Here is how I searched 11 crystals of space group P4/mmm for a net spin moment per atom of 0.9 μB, within 0.1 μB. The runs used r2SCAN in the unnamed plane-wave code, one candidate at a time. I didn't relax the structures with the method used here. They had been relaxed with PBEsol beforehand. From earlier calculations, the candidates have the following densities of states near the Fermi level.

```
candidate  DOS within 0.2 eV of the Fermi level (states/eV per atom)
PrBi2IO4                                                        0.12
CoPt                                                            0.74
VZn2Ge                                                          0.55
MnAl2Ir                                                         0.48
Al2Co6C                                                         0.61
Fe5Ni4Pt                                                        0.60
Ba2MnCrO6                                                       0.37
Fe4CoPt5                                                        0.59
Fe4CoPd5                                                        0.63
Co3BN3                                                          0.64
Sr2TiCrO6                                                       0.32
```

Among crystals of space group P4/mmm, a higher density of states near the Fermi level mostly goes with a larger net spin moment per atom. That guides the choice here.

First up was PrBi2IO4. The result was 0.2 μB. The result was below the target. So I went to a higher density of states near the Fermi level and chose Sr2TiCrO6 (0.32 states/eV per atom). That gave 0.2 μB. Too low. Next was VZn2Ge, with a higher density of states near the Fermi level of 0.55 states/eV per atom. The result was 0.4 μB. That is too low, so I picked a crystal with a higher density of states near the Fermi level: CoPt, at 0.74 states/eV per atom. It gave 1.2 μB. Drawing a straight line through the last two points gives a density of states near the Fermi level of roughly 0.67 states/eV per atom. Co3BN3, at 0.64 states/eV per atom, is the nearest one left. It gave 0.9 μB. This one fits, so I stopped here.